The lattice parameter a of In2SbP (R3m) is calculated at several values of share of In replaced by Ga with MACE-MPA-0 in MACE, until it reaches 7.46 Å to within 0.02 Å. Calculations are available only at 0, 37.5, 50, 75 and 100 %.

The initial calculation, at 100 %, returns 7.15 Å. A value below the target from the first run, taken at an end of the range, leaves only one direction open. Next in that direction is 75 %, with a result of 7.32 Å.

A straight line through the last two runs reaches the target at about 54 %. The nearest available setting is 50 %, which gives 7.47 Å. This meets the target within the tolerance, so the search is complete after three runs.